Out of 14 single layers, the search looks for one with an electron affinity of 4.4 eV ± 0.1 eV. Each candidate is calculated in turn with HSE06 in VASP 6.6.1. Structural relaxation was carried out separately, with PBE, before the properties were computed. For reference, the band gaps of the candidates, taken from earlier calculations, are as follows.

```
candidate,band gap (eV)
SiP,2.650
BaGeO2,2.604
Bi4Te3Se3,1.332
SiC,3.335
Zr3Se5S,1.260
ZnHgBr4,3.187
ZrHfTeSeS2,0.665
MnPS3,1.969
BaSn2PbF8,5.407
LaGdBr6,5.468
PbBr2,3.637
ScCl3,5.509
BiSbSeS2,1.172
TiSeS,1.136
```

In earlier results for single layers, the electron affinity was mostly smaller when the band gap was larger. This tendency is used to select among the candidates.

SiC is taken first. Its electron affinity comes out as 2.2 eV. Since the result is below target, ZrHfTeSeS2 is chosen for its smaller band gap of 0.665 eV. It gives 5.0 eV. On a straight line through the last two points, the target corresponds to a band gap of approximately 1.237 eV. The nearest remaining crystal, Zr3Se5S (1.260 eV), gives 4.9 eV. The value is above the target. Next comes a crystal with a larger band gap: MnPS3, at 1.969 eV. Its result is 4.4 eV. The search therefore ends with this crystal, having required four runs in total.